## Maximum zone-centre phonon frequency without LO shift of NbC (rock salt) as a function of biaxial strain in the (111) plane

For NbC (rock salt), the biaxial strain in the (111) plane that gives a maximum zone-centre phonon frequency without LO shift of 474.6 cm⁻¹ within 4.0 cm⁻¹ is determined with MACE-MPA-0, using MACE. Runs are possible only at the following settings: -4.5, -3, -1.5 and 0 %.

At 0 %, a value of 429.4 cm⁻¹ is obtained in the first run. −1.5 % was chosen next and gave 451.9 cm⁻¹. It was selected because the first run, made at an extreme setting, gave a value that was too low, which leaves only the settings on one side. From a straight line through the two most recent results, the target is expected near −3.0 %. At −3 %, the closest available setting, 476.3 cm⁻¹ is obtained. The tolerance is met, and the search is concluded after three runs.

All runs are reported below in the sequence in which they were performed.

| strain (%) | max. phonon at Γ, no LO shift (cm⁻¹) |
|---|---|
| 0 | 429.4 |
| −1.5 | 451.9 |
| −3 | 476.3 |